The question was which of 10 crystals that contain boron had a Young's modulus of 236 GPa, within 8 GPa. We calculated the Young's modulus one candidate at a time, with PET-OMat-S in UPET. Earlier calculations had already given us the formation energy of all the candidates. They are listed here.

| candidate | structure | formation energy (eV/atom) |
|---|---|---|
| FeCoB | Ima2 | -0.289 |
| Cr3GaB4 | Pmmm | -0.339 |
| GaB2SbAs2 | I-4m2 | 0.147 |
| Pt4B3 | C2/c | -0.086 |
| InB4Sb5 | Cm | 0.415 |
| FeCo2NiB2 | Fmm2 | -0.247 |
| Ga2InBAs4 | P3m1 | -0.013 |
| FeCoNi6B4 | Amm2 | -0.253 |
| AlMo2B2 | Cmmm | -0.463 |
| InBSbN | R3m | 0.096 |

The choice was guided by earlier results for crystals that contain boron, where those with a higher formation energy mostly had a lower Young's modulus. The search began with InBSbN, at 111 GPa. Since the result was below the target, we moved to a lower formation energy and took FeCoB (-0.289 eV/atom), which gave 315 GPa. A straight line through the last two results put the target at a formation energy of about -0.140 eV/atom. Of the crystals left, Pt4B3 came nearest, with -0.086 eV/atom, and it gave 162 GPa. From the last two results, a straight line gave about -0.184 eV/atom as the formation energy to aim for. Among the remaining crystals FeCo2NiB2 was closest, at -0.247 eV/atom, and it gave 272 GPa. Here is how this one ended. We were aiming for 236 GPa, and by then the results and the search rule had narrowed the formation energy to the range from -0.247 eV/atom to -0.086 eV/atom. None of the candidates still untried fell inside it, so the search stopped. The closest value came from FeCo2NiB2, with 272 GPa.